Among 10 crystals of space group I-42d, which one has a band gap equal to 3.47 eV, to within 0.10 eV? We answer this by calculating the band gap of candidates in turn, using PW91 in GPAW.

From earlier calculations, the volume per atom of each candidate is already known, as listed below.

```
candidate	volume per atom (Å³)
GaCuS2	19.4
AlCuS2	18.8
MgSiN2	10.8
SiO2	15.6
InCuTe2	31.0
CuBS2	14.3
CuInS2	21.8
MgZnO2	12.2
InCuSe2	25.4
MgSnN2	14.2
```

Earlier results for crystals of space group I-42d show that those with a larger volume per atom mostly have a smaller band gap. We use this to guide the choice.

Take MgSnN2 first. Its calculated band gap is 1.01 eV. The target has not been reached, and so the next choice is MgSiN2, with a smaller volume per atom (10.8 Å³). This gives 3.50 eV. This is the crystal we were looking for, so the search ends here.